## Biaxial strain in the (001) plane as a means to set the mean nearest-neighbour distance of AlFeCo2 (Heusler)

The question is at which biaxial strain in the (001) plane the mean nearest-neighbour distance of AlFeCo2 (Heusler) reaches 2.4371 Å, within 0.0010 Å. Calculations with HSE06 in the unnamed code answer it. Runs are available only at -3, -2, -1 and 0 %.

The first setting is 0 %. It gives 2.4631 Å. The next run uses −1 % and gives 2.4533 Å. This choice follows from the last result, which was too high, and from the fact that stretching a crystal usually moves its atoms apart. A straight line through the last two runs reaches the target at about −2.7 %. The nearest setting available is −3 %. It gives 2.4365 Å. That is within the tolerance, so no further run is needed.